We determine at what share of N replaced by C the lattice parameter a of HfN (rock salt) comes to 4.558 Å within a tolerance of 0.005 Å. The calculations are carried out with WC in SIESTA. The setup permits computations at 0, 25, 50, 75 and 100 %, and no further settings are included in the series.

The search opens with a run at 25 %, which gives 4.534 Å. The result lies below the target. One run alone does not reveal the direction in which to move, so we try 50 % next and obtain 4.561 Å. The target of 4.558 Å is thus met within the tolerance, which concludes the search.